For Pt (fcc), the lattice parameter a is to reach 3.9047 Å, within 0.0020 Å. The share of Pt replaced by Ni needed for this is found with r2SCAN calculations in VASP 6.6.1. The available runs are limited to 0, 3.7, 6.25 and 12.5 %.

The search starts at 6.25 %. This gives 3.9212 Å. The value is too high. The direction is not yet known. A second run at 0 % gives 3.9439 Å. A straight line through the last two points crosses the target at about 10.8 %. The run at 12.5 %, the nearest setting, gives 3.9043 Å. This meets the target of 3.9047 Å within the tolerance. The search is complete.